Search across iron-doped crystals for a given change in volume per atom

Among 12 iron-doped crystals, we look for one whose change in volume per atom lies within 0.100 % of 0.664 %. The calculations use the unnamed code at the r2SCAN+rVV10 level, one candidate at a time.

The candidates and their distance to the site's neighbours, as found in earlier calculations, are as follows.

```
candidate,crystal structure,defect,mean distance to neighbours (Å)
GeO2,P4_12_12,"Fe-doped, cell of 24 atoms",1.770
Co3IrSi4,R3,"Fe-doped, cell of 32 atoms",2.522
InSe,P-6m2,"Fe-doped, cell of 32 atoms",2.778
ZnSnO3,R-3,"Fe-doped, cell of 40 atoms",1.966
Li2TiF6,P4_2/mnm,"Fe-doped, cell of 36 atoms",1.834
Ge3N4,P6_3/m,"Fe-doped, cell of 42 atoms",1.854
Bi2SeO2,I4/mmm,"Fe-doped, cell of 25 atoms",1.980
NiMoO4,P2/c,"Fe-doped, cell of 24 atoms",2.034
Y2Si2O7,P2_1/m,"Fe-doped, cell of 44 atoms",1.770
CdSe,wurtzite,"Fe-doped, cell of 36 atoms",2.462
CdTe,wurtzite,"Fe-doped, cell of 36 atoms",2.648
MoS2,P6_3/mmc,"Fe-doped, +0.75% biaxial strain in the (0001) plane, cell of 24 atoms",2.343
```

Earlier results for iron-doped crystals show that those with a larger distance to the site's neighbours mostly have a smaller change in volume per atom, and this guides the choice of the next candidate.

1. The calculation for Fe-doped InSe, the first candidate, yields a change in volume per atom of −3.349 %.
2. The last result is short of the target, so the search moves to Fe-doped GeO2, which has a smaller distance to the site's neighbours (1.770 Å). It returns 0.645 %.

This crystal meets the target of 0.664 %, which concludes the search after two runs.